### Finding a crystal with the right band gap among crystals of space group Cm

Here we search 10 crystals of space group Cm for one with a band gap of 1.04 eV, with a tolerance of 0.06 eV. Each step is an LDA calculation in PySCF for a single candidate. Before these calculations, the crystal structures had been relaxed with a different method, r2SCAN. The table below gives the mean atomic mass of each candidate, which we know beforehand.

| candidate | mean atomic mass (u) |
|---|---|
| Cd2Bi2S4IBr | 98 |
| Al2InAsP2 | 51 |
| Ge2Sn2Te3Se | 106 |
| Al2InSbP2 | 59 |
| AlIn3As4 | 84 |
| GaBP2 | 36 |
| Al2InBiP2 | 73 |
| Ge2Sn3 | 100 |
| Ge2TeSe | 88 |
| Ge4Sn3Te6Se | 107 |

A useful pattern from earlier results: among crystals of space group Cm, a higher mean atomic mass mostly comes with a smaller band gap. We will use this as a guide. First up is Ge2TeSe, for which we obtain 0.46 eV. The result is below the target. Following the rule of thumb, we move to a lower mean atomic mass and choose Al2InSbP2 (59 u), which gives 1.05 eV. We are now close enough to the target of 1.04 eV, and this crystal is the one we wanted.